The task is to find the biaxial strain in the (11-20) plane at which the density of Au (hcp) reaches 18.03 g/cm³, within 0.01 g/cm³. This is answered by calculations with SevenNet-l3i5 in SevenNet. The settings for which runs can be made are limited to -0.5, 0, +0.5 and +1 %. Values between or beyond these cannot be calculated.

The initial calculation at +1 % yields 17.87 g/cm³. The result so far is too low, and since stretching a crystal usually lowers its density, the setting 0 % is the appropriate next step. It gives 17.99 g/cm³.

A linear estimate from the last two results places the target at about -0.33 %. The closest setting available, -0.5 %, gives 18.03 g/cm³. This result is acceptable within the tolerance, which ends the search.